# Grüneisen parameter across crystals of space group P4/mmm: progress toward a match

The question for this part of the work was which of 10 crystals of space group P4/mmm reaches a Grüneisen parameter of 1.93, within 0.03. We answered it with PBEsol calculations in Quantum ESPRESSO 7.5, one candidate after another. Earlier calculations have already given the bulk modulus for every candidate, and these values are collected in the following table.

```json
[
  {"candidate": "Sr2TeS", "bulk modulus (GPa)": 42},
  {"candidate": "Y2AsP", "bulk modulus (GPa)": 87},
  {"candidate": "CaPbSe2", "bulk modulus (GPa)": 54},
  {"candidate": "Sc2AsP", "bulk modulus (GPa)": 98},
  {"candidate": "K4SeS", "bulk modulus (GPa)": 19},
  {"candidate": "Al2CuRh", "bulk modulus (GPa)": 167},
  {"candidate": "ZrTiC2", "bulk modulus (GPa)": 244},
  {"candidate": "AuPt", "bulk modulus (GPa)": 230},
  {"candidate": "NiCu", "bulk modulus (GPa)": 202},
  {"candidate": "La2AsP", "bulk modulus (GPa)": 74}
]
```

For crystals of space group P4/mmm, previous results indicate that the Grüneisen parameter tends to be larger where the bulk modulus is higher, and the choice of the next candidate followed this trend. For Y2AsP, the first candidate, the Grüneisen parameter turned out to be 1.46. That was lower than wanted, so the search continued with NiCu, which has a higher bulk modulus at 202 GPa. Its result was 1.94. With this result the sought crystal had been found, and no further candidates were examined.